In this exercise I search 10 crystals that contain rubidium for a band gap of 2.249 eV, within 0.070 eV, calculating one candidate at a time with PBE in Quantum ESPRESSO 7.5. All calculations start from structures relaxed with another method, r2SCAN. I list the known mean atomic mass for each candidate here.

```
candidate,mean atomic mass (u)
RbCuS2 (Cmcm),53.3
Rb2Li2SeS (P4mm),49.3
CsRbSiI5Br (Imm2),106.8
RbAgCl2 (P-3m1),66.1
CsRbCu2S4 (Amm2),59.2
RbLiSe (P4/nmm),57.1
CsRbCu2S4 (C2/m),59.2
Rb2PtCl6 (Fm-3m),64.3
Rb2Y2S3O (Pm),57.6
RbLiS (P4/nmm),41.5
```

To pick candidates, I rely on what earlier results show for crystals that contain rubidium: those with a higher mean atomic mass mostly have a smaller band gap.

Starting with RbLiSe, I find 2.375 eV. The result is above the target. I therefore choose CsRbCu2S4 (C2/m), with a higher mean atomic mass of 59.2 u, and get 0.931 eV. I need a higher value, so I go to a crystal with a lower mean atomic mass. For Rb2Y2S3O, with 57.6 u, I get 2.273 eV. This is the crystal I was looking for, so the search ends after three runs.